At which biaxial strain in the (100) plane does the volume per atom of BaClF (P4/nmm) reach 23.16 Å³, within 0.02 Å³? To answer this I ran calculations with AM05 in SIESTA 5.4.2. Please keep in mind that the runs are restricted to -1.5, -1, -0.5 and 0 %.

The calculation at -0.5 %, the first of the series, gave 23.30 Å³.

It is known that stretching a crystal usually gives it more volume. As the value was too high, the next run used -1 %, and the result was 23.15 Å³. With this result the target is met within the tolerance, after two runs.